### Films with (110) faces that contain gold: selection by surface energy

A search was made among 12 films with (110) faces that contain gold for a surface energy of 0.328 J/m², within 0.040 J/m², with each candidate calculated in turn using SevenNet-0 in SevenNet. The table below gives the mean nearest-neighbour distance of every candidate, as known from previous calculations.

| candidate | crystal structure | film | mean nearest-neighbour distance (Å) |
|---|---|---|---|
| CoAuSi2(110) | Pmc2_1 | 9.0 Å | 2.316 |
| TiAu4(110) | I4/m | 13.7 Å | 2.784 |
| MnAu4(110) | I4/m | 13.7 Å | 2.736 |
| Li2GaAu(110) | F-43m | 10.9 Å | 2.640 |
| AuSn4(110) | Ccce | 8.6 Å | 2.838 |
| TiAg2Au(110) | P4/mmm | 4.8 Å | 2.766 |
| CoCuAuPt(110) | Pmm2 | 6.7 Å | 2.593 |
| Nb2Au3(110) | I4/mmm | 6.1 Å | 2.779 |
| CoAuSb4(110) | P2/m | 12.7 Å | 2.530 |
| In4Au(110) | Ccce | 8.6 Å | 2.801 |
| Ni2AuSn(110) | Heusler | 4.4 Å | 2.574 |
| In2CuAu3(110) | P4mm | 10.0 Å | 2.798 |

Among films with (110) faces that contain gold, a larger mean nearest-neighbour distance had been found mostly to go with a lower surface energy in earlier results. The search made use of this trend.

For CoCuAuPt(110), the first candidate, the calculated surface energy was 1.389 J/m².

As the value exceeded the target, the next candidate was AuSn4(110), whose mean nearest-neighbour distance was larger at 2.838 Å. The result was 0.220 J/m².

A linear estimate based on the last two results gave a mean nearest-neighbour distance of about 2.815 Å. The candidate In4Au(110), with 2.801 Å, was closest and resulted in 0.359 J/m².

The crystal was therefore the one sought, and the search concluded.